## Crystals that contain silicon selected by minimum direct gap

This section identifies which of 15 crystals that contain silicon has a minimum direct gap of 4.427 eV, within 0.200 eV. The minimum direct gap is calculated for one candidate at a time with PBE+D3(BJ) in CP2K 2026.2. Before these calculations, the structures had been relaxed using PBEsol. For each candidate, the mean atomic mass is available in advance:

```
candidate   structure  mean atomic mass (u)
Na2Si2O5       I4_1/a                    20
MgSiO3         P2_1/c                    20
Mg4SiSnO8         I-4                    27
In2Si2O7         C2/m                    36
Li2Si2O5       I4_1/a                    17
SiO2         P6_3/mmc                    20
Si2GeSn3N8         Pm                    43
K2Si2O5        I4_1/a                    24
Zn2SiGeN4          Pc                    36
Mg2SiGeO6          R3                    25
Si3N4           I-43d                    20
MgSiO3           Pnma                    20
SiO2           P6_222                    20
Si6GeSnO16         C2                    26
Si3GeC2            Cc                    30
```

For crystals that contain silicon, previous results show a smaller minimum direct gap in most cases where the mean atomic mass is higher. This relation directs the search.

Calculated first, Si3GeC2 has a minimum direct gap of 0.176 eV. The value lies below the target. The search therefore moves to Li2Si2O5, with a lower mean atomic mass of 17 u, and obtains 4.283 eV. The result matches the target of 4.427 eV within the tolerance, so this is the crystal that was looked for.